Here we search for the biaxial strain in the (001) plane that gives Fe2Co3Ni3 (P-4m2) a density of 8.91 g/cm³, to within 0.01 g/cm³. The calculations are done with PET-OMat-S, using UPET. To answer this, we work with a short list of settings: -3, -2, -1 and 0 %. No other settings can be used for the runs.

The search starts at −1 %, where the result is 8.84 g/cm³.

The value so far is too low. We know that stretching a crystal usually lowers its density, so the next setting should lie on the side this points to. We try −3 %, which gives 9.01 g/cm³.

The last two runs define a straight line, and that line reaches the target near −1.8 %. The closest setting on offer is −2 %. It gives 8.91 g/cm³.

We have reached 8.91 g/cm³ within the tolerance, and the search ends here.